The minimum optical phonon frequency of MoSe2 (P6_3/mmc) is to be brought to 26.57 cm⁻¹, within 0.50 cm⁻¹, by varying the biaxial strain in the (11-20) plane. Each run is an rVV10 calculation in the unnamed plane-wave code. Only the settings -1.5, 0, +1.5 and +3 % are available for runs.

The search starts at +3 %, which gives 16.84 cm⁻¹.
Since the first run sat at one end of the range and came out too low, only the settings on the opposite side are left. +1.5 % is next and gives 20.14 cm⁻¹.
The last two runs give a linear estimate of about -1.4 %. At -1.5 %, the nearest available setting, the result is 26.81 cm⁻¹.
This matches the target of 26.57 cm⁻¹ within the tolerance, so the search ends after three runs.